This entry identifies which of 13 crystals that contain zinc has a band gap of 1.03 eV, within 0.10 eV. It calculates the band gap for one candidate at a time with PBE in SIESTA.

Below, the table shows the mean atomic mass of each candidate, available beforehand.

| candidate | mean atomic mass (u) |
|---|---|
| ZnInH3 (cubic perovskite) | 37 |
| CaZn3O4 (Amm2) | 38 |
| Zn4Te2SeS (R3m) | 78 |
| Mg2Zn4SeS5 (P3m1) | 46 |
| Ca5ZnO6 (P2/m) | 30 |
| ZnAl4CdO8 (C2/m) | 30 |
| Zn4GaRe (F-43m) | 86 |
| ZnBeS2 (P3m1) | 35 |
| Zn2Hg2SeS3 (R3m) | 88 |
| Mg3Zn2CdTe6 (Pm) | 90 |
| ZnIn2SnO6 (R-3) | 51 |
| ZnFeCoSi (F-43m) | 52 |
| HfZn2SiO6 (R3) | 43 |

In earlier results for crystals that contain zinc, the band gap is mostly smaller when the mean atomic mass is higher. The candidates are chosen with this in mind.

Starting with ZnBeS2, the search obtains 3.17 eV.

The result exceeds the target. The search moves to a higher mean atomic mass and takes Zn4Te2SeS (78 u), which gives 0.51 eV.

Too low. A candidate with a lower mean atomic mass follows, namely ZnFeCoSi at 52 u, and yields 0.00 eV.

The step to ZnFeCoSi goes the wrong way despite the rule of thumb. The mean atomic mass guides the search only roughly. Since the value lies below the target, the search picks CaZn3O4, whose mean atomic mass of 38 u is lower. It gives 1.38 eV.

A straight line through the last two results puts the target at a mean atomic mass of about 42 u. Among the remaining candidates, HfZn2SiO6 comes nearest (43 u) and gives 3.41 eV.

Against the rule of thumb, HfZn2SiO6 lands further from the target. The mean atomic mass is not all that counts. Since the value lies above the target, the search picks ZnIn2SnO6, whose mean atomic mass of 51 u is higher. It gives 1.02 eV.

The crystal therefore fits the target, which ends the search.